Search of crystals of space group Cm for a target transverse speed of sound

Objective: identify which of 9 crystals of space group Cm has a transverse speed of sound of 3.006 km/s, within 0.060 km/s. The transverse speed of sound is calculated with SevenNet-0 in SevenNet, one candidate at a time. Known volumes per atom of the candidates, from earlier calculations, are as follows.

```
candidate      volume per atom (Å³)
GaIn5As5P                      28.0
AlIn3BP5                       21.5
Al3Ga2P4N                      18.5
Hf3VO8                         14.1
Sc5InO9                        11.7
Al2Se2S                        24.7
TiSiN2O                        13.4
Ag2HgSiTe2SeO                  26.8
Al3GaSe6                       22.9
```

Within crystals of space group Cm, earlier results link a larger volume per atom to a lower transverse speed of sound in most cases. The selection relies on this.

Starting with Al3GaSe6, the calculated transverse speed of sound is 2.224 km/s. Since the value falls short of the target, Al3Ga2P4N is chosen next for its smaller volume per atom of 18.5 Å³. Result: 3.307 km/s. From a straight line through the two latest results, the target corresponds to a volume per atom of about 19.7 Å³. The next candidate is AlIn3BP5, at 21.5 Å³, with a result of 2.506 km/s. After three runs, the search ends with no crystal found. On the evidence and the guiding rule, the required volume per atom lies between 18.5 Å³ and 21.5 Å³, and no remaining candidate has a volume per atom in that range. The nearest value obtained was that of Al3Ga2P4N, 3.307 km/s.